The question is which share of Cl replaced by I gives LiCl (rock salt) a mean nearest-neighbour distance of 2.878 Å, with a tolerance of 0.020 Å. PBEsol calculations in GPAW 26.7.0 settle it. The choice is limited to 0, 12.5, 50, 87.5 and 100 %, since calculations are possible at these settings and at no others.

The first run, at 0 %, gives 2.536 Å. The opening run, at the extreme setting, gave a value below the target. That leaves settings on a single side, and 12.5 % came next, with a result of 2.560 Å.

Still short of the target in the right direction, the search continues at 50 %. It gives 2.760 Å. A straight line through the last two runs reaches the target at about 72 %. The nearest available setting, 87.5 %, gives 2.869 Å. That result is within the tolerance, and the search stops after four runs.